Calculations with LDA in SIESTA 5.4.2 were performed for one candidate at a time, in order to identify among 14 films that contain carbon one whose electron affinity is 3.46 eV, within 0.10 eV. The structures used had been relaxed beforehand with PBE. For each candidate, the band gap is known from previous calculations and is shown in the table below.

| candidate | crystal structure | film | band gap (eV) |
|---|---|---|---|
| HfC(110) | zinc blende | 7.1 Å | 0.3 |
| CaCN2(11-20) | R-3m | 9.3 Å | 3.0 |
| MgCO3(110) | Pnma | 4.7 Å | 3.9 |
| ZrCdSeC(11-20) | P3m1 | 6.0 Å | 1.2 |
| Si2Ge5C3(11-20) | R3m | 6.9 Å | 0.2 |
| KCaCO3F(11-20) | P-6m2 | 5.2 Å | 4.2 |
| Si3GeC2(100) | C2 | 10.2 Å | 0.2 |
| Si3Ge2C(100) | Imm2 | 3.6 Å | 0.8 |
| Si2Ge2SnC(010) | Cm | 7.4 Å | 0.3 |
| SiC(110) | zinc blende | 12.4 Å, H-capped | 1.8 |
| Si3C(11-20) | R3m | 3.4 Å | 0.8 |
| Al4C3(11-20) | R-3m | 6.7 Å | 1.4 |
| HfSiC2(11-20) | P6_3mc | 6.6 Å | 0.8 |
| GePb3C2(11-20) | P3m1 | 4.0 Å | 0.4 |

The selection was guided by earlier results for films that contain carbon, in which a larger band gap is mostly accompanied by a smaller electron affinity.

1. The search was begun with Si2Ge5C3(11-20), for which 4.54 eV was obtained.
2. This result is too high, so a candidate with a larger band gap was taken next: Al4C3(11-20), with a band gap of 1.4 eV. It gave 3.47 eV.

The search was accordingly concluded, this crystal being the one that was looked for.